The aim of this search is a band gap of 2.897 eV within 0.100 eV among 12 crystals of space group P3m1. The band gap of each candidate was calculated individually with PW91 in Elk 10.4.9. All calculations used structures that had previously been relaxed with PBEsol. The table below gives the known mean atomic mass for every candidate.

```
candidate  mean atomic mass (u)
LaAlO3                       43
ZrHf2CN2                     81
Al2SbAs                      63
YAlN2                        36
TaNbC                        95
LaYO3                        55
LaScO3                       46
GaAlN2                       31
Al3SbAsP                     51
InAlN2                       42
GaAlSb2                      85
ScAlN2                       25
```

I picked the next candidate using a trend seen in earlier results for crystals of space group P3m1, where those with a higher mean atomic mass mostly have a smaller band gap. The first candidate is ScAlN2, whose band gap comes out as 3.292 eV. Because this is too high, I picked YAlN2 next, with a higher mean atomic mass (36 u). The calculation yields 1.837 eV. Linearly, the last two results suggest a mean atomic mass of roughly 28 u. The nearest remaining candidate, GaAlN2 (31 u), gives 2.901 eV. The search therefore ends here, with this crystal as the one sought.